The goal is a crystal with a band gap of 0.72 eV. A deviation of up to 0.07 eV is accepted. There are 11 crystals of space group Cm to choose from. We calculate them one by one with r2SCAN+rVV10 in VASP. Before these calculations, the structures were relaxed with a different method, PBE.

We already know the mean atomic mass of every candidate. The values are listed here.

```
candidate    mean atomic mass (u)
W2MoSi4Ge2                   80.1
Al8GaInSb10                  80.9
Al8GaInAs10                  57.5
Sc2AlGaN4                    30.3
TaWCN                        97.7
Al8GaInP10                   35.5
TaNbP2                       84.0
Al5InP6                      36.3
GaIn3Sb4                    112.7
Al3GaB2As5P                  48.2
Al6Sb3As2P                   59.0
```

Earlier results for crystals of space group Cm show that those with a higher mean atomic mass mostly have a smaller band gap. This guides the choice of candidate.

The search begins with Al8GaInAs10, which gives a band gap of 1.68 eV. The result is too high. We turn to a higher mean atomic mass and choose TaNbP2 (84.0 u). It yields 0.00 eV. By a straight line through the last two results, the target needs a mean atomic mass of about 72.6 u. We pick W2MoSi4Ge2, whose mean atomic mass of 80.1 u is closest. It gives 0.00 eV. The value falls short of the target. A lower mean atomic mass is called for. Al6Sb3As2P has 59.0 u and gives 0.77 eV. This crystal meets the target of 0.72 eV. No more candidates need testing.